### Finding the biaxial strain in the (11-20) plane that gives GaCuO2 (P6_3/mmc) a chosen band gap

Here we search for one setting. What biaxial strain in the (11-20) plane brings the band gap of GaCuO2 (P6_3/mmc) to 1.143 eV? We accept any result within 0.010 eV. The runs use SIESTA 5.4.2 with WC. A note on structures. These were relaxed with LDA before the calculations here. The answer must come from the settings we can actually run. Those are -1, -0.5, 0, +0.5 and +1 %, and only those.

Run one, at +1 %, gives 1.020 eV.

The first run sat at the edge of the available settings. Its result was too low, so every remaining candidate lies on one side. We try 0 % and get 1.138 eV.

This is close enough to the target of 1.143 eV. We stop here.